Using PBE in the unnamed code, the density is calculated candidate by candidate until one of the 13 crystals that contain nitrogen comes within 0.300 g/cm³ of 11.351 g/cm³. The mean atomic mass is already known for every candidate and is listed below.

```
candidate   structure  mean atomic mass (u)
YAlInN3         P-3m1                    45
Hf3Ti2N5         C2/m                    70
TaNb3N4          Pmm2                    64
Al2B3P2N3          Cm                    19
MoN           WC type                    55
Sc2Ga2InN5         Cm                    41
Sc3BN4           R-3m                    25
Si2Ge3SnN8       R-3m                    36
Y2Ga9InN12         P1                    45
Sc3GaInN5          Cm                    39
ZrTa2N3         P-62m                    83
ZrNbVN3          I4mm                    46
YSc4AlN6           Cm                    32
```

Among crystals that contain nitrogen, a higher mean atomic mass has mostly gone with a higher density in earlier results, and the search uses this as a guide. First in line is Al2B3P2N3, with a density of 3.093 g/cm³. With the result too low, ZrTa2N3 follows, having a higher mean atomic mass of 83 u. It gives 11.501 g/cm³. Here the search is complete. This is the crystal that matches 11.351 g/cm³.